The question is at which biaxial strain in the (0001) plane the mean nearest-neighbour distance of ScAl2GaO6 (R3) reaches 1.932 Å, within 0.003 Å. I answered it with calculations using CHGNet 0.3.0 in the chgnet package. As for the grid, it covers 0, +1.5, +3 and +4.5 % and nothing in between, since no other settings could be run.

I began at 0 % and got 1.915 Å.

The value so far is too low. Since stretching a crystal usually moves its atoms apart, the next setting to try is +1.5 %, which gave 1.931 Å.

That is within tolerance of the target, so the search stops here.